## LaY3N4 (Cmmm): biaxial strain in the (001) plane needed for a chosen volume per atom

This search looks for the biaxial strain in the (001) plane that brings the volume per atom of LaY3N4 (Cmmm) to 15.26 Å³, within 0.04 Å³, using PBEsol in Quantum ESPRESSO. Calculations are available at -2, -1, 0, +1 and +2 % and at no other settings.

A first calculation at +2 % yields 15.70 Å³. Next run: 0 %, chosen because the value is too high and stretching a crystal usually gives it more volume. It gives 15.26 Å³. This is within the tolerance, so the search ends.